Search of single layers for a crystal of given minimum direct gap

I search 10 single layers for a minimum direct gap of 7.134 eV ± 0.050 eV, calculating one candidate after another with PBE in the unnamed plane-wave code. Earlier calculations give the mean nearest-neighbour distance of each candidate:

| candidate | mean nearest-neighbour distance (Å) |
|---|---|
| SiF4 | 1.678 |
| MgAu2SiS4 | 2.245 |
| In2SeS | 2.616 |
| As2Te3 | 2.732 |
| HfSnS4 | 2.565 |
| SbAsTe2Se | 2.848 |
| Bi2S2O | 2.519 |
| As2Se3 | 2.518 |
| As2S3 | 2.321 |
| BiAs3Te4Se2 | 2.833 |

For single layers, earlier results show mean nearest-neighbour distance and minimum direct gap mostly moving in opposite directions: a larger mean nearest-neighbour distance usually means a smaller minimum direct gap. I pick candidates accordingly.

I start with As2Te3, which gives 0.705 eV.

Since the value falls short, I move to a smaller mean nearest-neighbour distance and choose SiF4 (1.678 Å). The result is 7.116 eV.

This crystal fits the requirement. Search complete.